How the biaxial strain in the (0001) plane can be chosen to give WSeS (P3m1) a required mean nearest-neighbour distance

The task is to find the biaxial strain in the (0001) plane at which WSeS (P3m1) has a mean nearest-neighbour distance of 2.475 Å, allowing a deviation of 0.001 Å. To do so, we perform calculations with SevenNet-0+D3(BJ) in SevenNet 0.13.0. In the present case, a calculation can be run at 0, +0.8, +1.6 and +2.4 % only.

The first run, at 0 %, gives 2.465 Å. The current value is too low. From physics we expect the following: stretching a crystal usually moves its atoms apart. Following this, we continue with +1.6 % and obtain 2.475 Å. Since this value is close enough to the target of 2.475 Å, the search is complete. It took two runs.